# Finding the biaxial strain in the (001) plane at which CeYCo4Si4 (C2/m) reaches the wanted volume per atom

This report tracks a search for the biaxial strain in the (001) plane that brings the volume per atom of CeYCo4Si4 (C2/m) to 15.08 Å³ within 0.04 Å³, using PET-OMat-S in UPET 0.3.1. Runs are possible only at -2, -1, 0, +1 and +2 %.

The first result, at -1 %, is 14.71 Å³. The value so far is too low. Since stretching a crystal usually gives it more volume, the next run used 0 %, which gave 14.90 Å³. The last two runs, joined by a straight line, point to about +0.9 %. The nearest setting available is +1 %, which gives 15.10 Å³. The target, 15.08 Å³, is met within tolerance. Search complete.